# Biaxial strain in the (100) plane as a means to set the in-plane stress of ZnHgTeSe (Pmm2)

For ZnHgTeSe (Pmm2), the in-plane stress is to reach 0.58 GPa, within 0.08 GPa. The biaxial strain in the (100) plane needed for this is found with PBE calculations in CP2K. The calculations cover only the settings -1, -0.5, +0.5 and +1 %.

The first setting is +1 %. It gives 0.78 GPa. The result so far is too high. Since more stretching needs more tensile stress, the next setting is +0.5 %. It gives 0.39 GPa. No setting meets the target of 0.58 GPa. It lies between the results for +0.5 % and +1 %, which are neighbours. Both miss the tolerance. The nearest result is 0.39 GPa, from +0.5 %. Linear interpolation puts the target at about +0.74 %.